## Finding a crystal with a target electron affinity among films that contain carbon

The aim is to find, among 12 films that contain carbon, a crystal whose electron affinity is 3.2 eV to within 0.1 eV. The electron affinity was computed with LDA in VASP 6.6.1, one candidate at a time. The crystal structures used here had been relaxed beforehand with PBE.

From earlier calculations, the band gap of each candidate is known. We list these values here.

\begin{tabular}{lrrr}
\hline
candidate & crystal structure & film & band gap (eV) \\
\hline
SiC(110) & zinc blende & 12.4 Å, H-capped & 1.753 \\
CO2(100) & P4\_12\_12 & 4.1 Å & 4.656 \\
In2CS(11-20) & R3m & 11.5 Å & 0.261 \\
KCaCO3F(11-20) & P-6m2 & 5.2 Å & 3.897 \\
HfSiC2(11-20) & R3m & 8.3 Å & 0.691 \\
Si3Ge5C2(010) & Cm & 7.3 Å & 0.310 \\
Si3GeC2(100) & C2 & 10.2 Å & 0.207 \\
LiBC(11-20) & P6\_3/mmc & 4.1 Å & 0.213 \\
Al2CS(11-20) & P3m1 & 6.9 Å & 1.450 \\
Si2GeC(100) & Pmn2\_1 & 8.6 Å & 0.360 \\
KYC4(010) & C2/m & 3.9 Å & 2.974 \\
Na4ZrCO6(100) & C2 & 14.0 Å & 2.926 \\
\hline
\end{tabular}

Earlier results for films that contain carbon show that those with a larger band gap mostly have a smaller electron affinity. We use this to guide the choice of candidates.

We started with In2CS(11-20), which gives 4.8 eV.

This is too high, so the next candidate should have a larger band gap. We chose KYC4(010), with a band gap of 2.974 eV, which gives 3.2 eV.

This crystal is the one we were looking for, and the search ends here.